### Reaching a chosen minimum direct gap in ZnSnO3 (R-3) by adjusting thickness of a film with (0001) faces

For ZnSnO3 (R-3), we search for the thickness of a film with (0001) faces that yields a minimum direct gap of 1.901 eV, allowing a deviation of 0.040 eV. Each trial is a calculation with LDA in VASP 6.6.1. The structures used here were not relaxed with the same method but had been relaxed beforehand with PBE. The calculations, however, can only be carried out at 4.8, 9.5, 14.3 and 19.1 Å, and at no other settings.

At 4.8 Å, the initial run gives a value of 2.337 eV.

The first run already used a setting at one end of the available range, and its value came out too high. Only settings on one side of it are therefore left to try, so the search moves on to 9.5 Å, which gives 1.887 eV. This lies within the tolerance of the target, so the search ends here.